**Matching a wanted substitution energy within a set of point defects in crystals that contain boron**

Which of 11 point defects in crystals that contain boron has a substitution energy of 1.58 eV, within 0.10 eV? We calculate the substitution energy one candidate at a time with r2SCAN in GPAW. Earlier calculations give the following values of distance to the site's neighbours for the candidates:

| candidate | crystal structure | defect | mean distance to neighbours (Å) |
|---|---|---|---|
| B3AsP2 | Imm2 | Sn-doped, cell of 30 atoms | 2.207 |
| TaB2 | P6/mmm | W-doped, cell of 24 atoms | 2.425 |
| SrB6 | Pm-3m | K-doped, cell of 56 atoms | 3.084 |
| GaB2As3 | P3m1 | C-doped, cell of 24 atoms | 2.150 |
| AlB2 | P6/mmm | Cu-doped, cell of 24 atoms | 2.388 |
| HfB2 | P6/mmm | V-doped, cell of 24 atoms | 2.465 |
| BaB6 | Pm-3m | Sr-doped, cell of 28 atoms | 3.127 |
| TiB2 | P6/mmm | Sc-doped, cell of 24 atoms | 2.418 |
| B5As2P3 | Imm2 | Se-doped, cell of 30 atoms | 2.121 |
| BN | wurtzite | C-doped, cell of 36 atoms | 1.578 |
| B2PN | P-4m2 | Se-doped, cell of 32 atoms | 1.999 |

Earlier results for point defects in crystals that contain boron show that those with a larger distance to the site's neighbours mostly have a lower substitution energy. We use this to guide the choice. For Se-doped B5As2P3, the first crystal calculated, the substitution energy is 2.51 eV. The value is above the target. A larger distance to the site's neighbours is therefore sought, and W-doped TaB2 (2.425 Å) is calculated next, giving 1.85 eV. The linear estimate from the last two results points to a distance to the site's neighbours near 2.549 Å. The nearest remaining crystal is V-doped HfB2 (2.465 Å), which gives 1.62 eV. The result is close enough to 1.58 eV, so we have found the crystal we were after.